## Finding the pressure that gives WMoS4 (P-6m2) the wanted lattice parameter c

At which pressure does WMoS4 (P-6m2) have a lattice parameter c of 12.111 Å? We accept a deviation of 0.030 Å. The calculations use PBE+D3(BJ) in VASP 6.6.1. You can run the calculation at 0, 1.5, 3 and 6 GPa, but at no other setting.

We start at 3 GPa. The result is 11.735 Å.

With 1.5 GPa we get 11.889 Å. We chose this setting because the last value was too low and pressure usually shortens the lattice parameters.

A straight line through the last two runs reaches the target at about -0.7 GPa. The nearest available setting is 0 GPa. It gives 12.101 Å.

We are close enough to 12.111 Å now, so we stop. In total we made three runs.